Among 11 crystals that contain chlorine, the workflow searches for one with a mean nearest-neighbour distance of 2.9269 Å within 0.0300 Å. The mean nearest-neighbour distance is obtained from PET-MAD-S 1.6 calculations in UPET, one candidate at a time. The mean atomic mass of each candidate is already known and is listed below.

\begin{tabular}{lrr}
\hline
candidate & structure & mean atomic mass (u) \\
\hline
Na3YCl6 & R-3 & 37.06 \\
Rb2LaAgCl6 & Fm-3m & 63.04 \\
Cs2SnPbCl6 & P4/mmm & 80.44 \\
Na2AuBr2Cl & P3m1 & 73.03 \\
LiAlPCl & P6\_3mc & 25.09 \\
K2ClF & Pma2 & 33.16 \\
Pb2SbCl & P4/mmm & 142.90 \\
Rb2GaAuCl6 & Fm-3m & 65.03 \\
Li4BrCl3 & P4/mmm & 26.75 \\
Li2AuCl3 & P-3m1 & 52.87 \\
Co2NCl & P-4m2 & 41.83 \\
\hline
\end{tabular}

The choice of candidates is guided by earlier results for crystals that contain chlorine: there, a higher mean atomic mass mostly comes with a larger mean nearest-neighbour distance.

The search begins with K2ClF, which gives 2.7090 Å. Since the value is too low, a candidate with a higher mean atomic mass is chosen next. This is Rb2LaAgCl6, whose mean atomic mass is 63.04 u, and its result is 2.9376 Å. With this result inside the tolerance, the crystal is identified, and the workflow stops after two runs.